### Screening crystals that contain zinc for a target longitudinal speed of sound

Which of these 8 crystals that contain zinc has a longitudinal speed of sound of 5.45 km/s, within 0.04 km/s? We calculate the longitudinal speed of sound one candidate at a time, using rev-vdW-DF2 in VASP. The search starts from the known mean atomic mass of each crystal, listed here.

| candidate | structure | mean atomic mass (u) |
|---|---|---|
| ZnO | zinc blende | 40.7 |
| YZn | CsCl type | 77.1 |
| TiZn3 | Cu3Au type | 61.0 |
| ZnO | P4_2/mnm | 40.7 |
| ZnS | P6_222 | 48.7 |
| ZnO | wurtzite | 40.7 |
| ZnO | rock salt | 40.7 |
| Zn3Mo | Cu3Au type | 73.0 |

For crystals that contain zinc, earlier results show a trend: those with a higher mean atomic mass mostly have a lower longitudinal speed of sound. The search uses this.

We start with Zn3Mo. Result: 5.38 km/s.

Too low, so we look for a lower mean atomic mass. ZnS has 48.7 u. It gives 5.43 km/s.

This is the crystal that was looked for. The search ends after two runs.